To find out which biaxial strain in the (100) plane gives Ge5SnN8 (Pm) a strain normal to the plane of -0.39 %, within 0.08 %, we carry out a series of PBE calculations in the unnamed code. Calculations are available only at the following settings: -1, -0.5, +0.5 and +1 %.

The search opens with a run at -0.5 %, which gives 0.40 %.
The value so far is too high. Since a crystal that is stretched in a plane usually gets thinner across it, the next setting to try is +0.5 %, which gives -0.41 %.
That is close enough to the target of -0.39 %, and the search stops.